# Reaching a set mean nearest-neighbour distance in ZrWMo4N6 (P3m1) by changing the strain along [1-100] under uniaxial stress

For ZrWMo4N6 (P3m1), which strain along [1-100] under uniaxial stress brings the mean nearest-neighbour distance to 2.1791 Å, within 0.0010 Å? We calculate it with r2SCAN, using VASP. Any run has to use one of -3, -1.5, 0, +1.5 and +3 %. Settings in between are not available.

The first calculation is at 0 %, and it gives 2.1764 Å. The current value is too low, and stretching a crystal usually moves its atoms apart. So the next run uses +1.5 %. The result is 2.1794 Å. The result matches 2.1791 Å within the tolerance, which ends the search after two runs. An interpolation between the runs puts the exact target, 2.1791 Å, near +1.35 %.